Using PBE+rVV10L in VASP 6.6.1, we look for a crystal with a band gap of 0.796 eV, within 0.030 eV, among 8 crystals that contain silver. The candidates are calculated one by one. The crystal structures had been relaxed with r2SCAN before these calculations. The table below lists the mean atomic mass of each candidate, which is already known.

| candidate | mean atomic mass (u) |
|---|---|
| NbAg (Pmma) | 100.39 |
| Ag5PS4 (Cmc2_1) | 69.86 |
| AgMo (Pmma) | 101.91 |
| VAg3O4 (I-42m) | 54.82 |
| AgW (Pmma) | 145.86 |
| Ag5SbS4 (Cmc2_1) | 78.94 |
| Ag10SbPS8 (Cm) | 74.40 |
| Ag2SnBr6 (Fm-3m) | 90.43 |

We pick candidates with one trend in mind. In earlier results for crystals that contain silver, a higher mean atomic mass mostly came with a smaller band gap.

First we calculate AgMo and obtain 0.000 eV.

Too low. Next is Ag5PS4, whose mean atomic mass is lower, at 69.86 u. Its result is 0.777 eV.

This lies within the tolerance of the target, so we have found our crystal.